For Cs5AgSe3 (P-62m), we want the share of Se replaced by S at which its volume per atom equals 47.8 Å³ within 0.2 Å³. Runs with PBE in GPAW settle this. Only the settings 0, 33.3, 66.7 and 100 % were available for the calculations.

At 100 %, the first calculation gives 42.9 Å³. With the first run at an extreme setting and its value too low, every remaining setting lies on one side of it. Of these, we take 66.7 % next, and it gives 44.3 Å³.

The last step went the right way but not far enough, so we go further, to 33.3 %. It gives 46.0 Å³. That moved in the right direction, though not far enough. The next run is further on, at 0 %, with 47.7 Å³. That is close enough to the target of 47.8 Å³, and the search stops after four runs.